To find a crystal with an effective electron mass of 0.46 mₑ, within 0.01 mₑ, candidates from a set of 9 crystals that contain gallium are calculated one by one. The calculations use LDA in GPAW 26.7.0. Before these calculations, all structures were relaxed with a different method, PBE.

The table below lists the band gap of each candidate, taken from earlier calculations.

| candidate | band gap (eV) |
|---|---|
| NbGaO4 (Cmmm) | 1.47 |
| Li4AlGa3O8 (C2) | 3.36 |
| ScGa5N6 (Cm) | 2.00 |
| Li2AlGaO4 (C2/m) | 4.49 |
| ZnGa2Te4 (I-4) | 0.86 |
| ScGaIn2O6 (R3) | 2.10 |
| Al2GaIn2P5 (Cm) | 1.30 |
| AlGaO3 (R3c) | 3.57 |
| Ga2Te2S (Cc) | 0.62 |

The choice of candidates is guided by earlier results for crystals that contain gallium. In these, a larger band gap has mostly come with a larger effective electron mass.

For the first candidate, ScGaIn2O6, the calculation gives 0.27 mₑ. To bring the result up, the search picks a crystal with a larger band gap: AlGaO3 (3.57 eV). It gives 0.32 mₑ. Too low, so the next choice is Li2AlGaO4, whose band gap is larger (4.49 eV). The result is 0.46 mₑ. This crystal fits the search, and no further candidates are needed.